Task: among 14 crystals with the rock-salt structure, find one with a volume per atom of 23.33 Å³ ± 0.80 Å³. Candidates are calculated one by one with B3LYP in VASP. Candidates and their mean atomic masses, known in advance:

```json
[
  {"candidate": "NaCl", "mean atomic mass (u)": 29},
  {"candidate": "LiCl", "mean atomic mass (u)": 21},
  {"candidate": "PtSe", "mean atomic mass (u)": 137},
  {"candidate": "EuS", "mean atomic mass (u)": 92},
  {"candidate": "ZrB", "mean atomic mass (u)": 51},
  {"candidate": "PbS", "mean atomic mass (u)": 120},
  {"candidate": "InTe", "mean atomic mass (u)": 121},
  {"candidate": "KBr", "mean atomic mass (u)": 60},
  {"candidate": "BaS", "mean atomic mass (u)": 85},
  {"candidate": "ScS", "mean atomic mass (u)": 39},
  {"candidate": "AlN", "mean atomic mass (u)": 20},
  {"candidate": "CdSe", "mean atomic mass (u)": 96},
  {"candidate": "CdS", "mean atomic mass (u)": 72},
  {"candidate": "GaAs", "mean atomic mass (u)": 72}
]
```

In earlier results for crystals with the rock-salt structure, the volume per atom is mostly larger where the mean atomic mass is higher. This was taken as a guide for the search among crystals with the rock-salt structure.

Starting with PbS, a volume per atom of 28.10 Å³ is obtained.

Above target, hence a candidate with a lower mean atomic mass: CdSe (mean atomic mass 96 u) gives 24.50 Å³.

By the linear estimate, the mean atomic mass should be about 88 u. Nearest among the remaining crystals: BaS, 85 u, giving 34.70 Å³.

The result for BaS moved away from the target, against the rule of thumb. The mean atomic mass is therefore not all that counts. The search is continued. To bring the value down, NaCl is calculated (mean atomic mass 29 u, lower): 23.04 Å³.

This matches the target within the tolerance, and the search ends with this crystal.